### Pressure required for a target density of VReTe3S (P3m1)

Target: a density of 8.171 g/cm³ for VReTe3S (P3m1), within 0.040 g/cm³, set by pressure. Runs use r2SCAN+D3(BJ) in VASP. Calculations are available only at 0, 1, 2, 3 and 4 GPa.

The first run, at 0 GPa, gives 7.930 g/cm³. The current value is too low. It is known that pressure raises the density, so the search moves to 2 GPa and obtains 8.349 g/cm³. By a straight line through the last two results, the target lies at about 1.2 GPa. Run at the nearest setting, 1 GPa: 8.159 g/cm³. The target 8.171 g/cm³ is met within the tolerance, which ends the search after three runs.

Below, the same runs appear in the order in which they were carried out.

```
pressure (GPa)  density (g/cm³)
0                         7.930
2                         8.349
1                         8.159
```